Finding the biaxial strain in its plane that gives ZnPbSe2 (single layer) a wanted maximum zone-centre phonon frequency without LO shift

For ZnPbSe2 (single layer), we look for the biaxial strain in its plane that brings the maximum zone-centre phonon frequency without LO shift to 242 cm⁻¹, within 2 cm⁻¹. Each setting is calculated with PET-OMat-S+D3(BJ), using UPET. The available settings are 0, +1.5, +3 and +4.5 %. Runs at other values are not possible.

The first run, at +4.5 %, gives 206 cm⁻¹. First run: extreme setting, value too low. Only the settings on one side remain, so +1.5 % comes next. Result: 231 cm⁻¹. The linear estimate from the last two runs is about +0.2 %. The nearest setting that can be used is 0 %. It gives 241 cm⁻¹. Since this lies within the tolerance, the setting is accepted and the search ends.